Target: density of SrVO3 (cubic perovskite) equal to 5.44 g/cm³ ± 0.01 g/cm³, varying the pressure. Method: r2SCAN, run in the unnamed plane-wave code. Only the settings -1, 0, 3 and 50 GPa can be computed.

The first run, at 0 GPa, gives 5.47 g/cm³. It is known that pressure raises the density. With the present value too high, the next run uses −1 GPa and gives 5.44 g/cm³. The tolerance is met, and no further runs are needed. The search took two runs.